What biaxial strain in the (001) plane brings the band gap of LiInTe2 (I-42d) to 1.345 eV? We accept anything within 0.005 eV and find it with PBEsol calculations in SIESTA. Keep in mind that runs are possible only at 0, +1.5, +3 and +4.5 %, and at no other setting.

A first run at 0 % gives 1.443 eV. Starting at the edge of the available settings gave a value above what we want. Nothing lies past that edge, so the search can only continue inward, with +1.5 %. That run gives 1.407 eV. From the last two runs, a linear estimate says about +4.1 %. We go to +4.5 %, as close as we can get, and the result is 1.342 eV. This one is on target: +4.5 % gives 1.342 eV. In all, we needed three runs.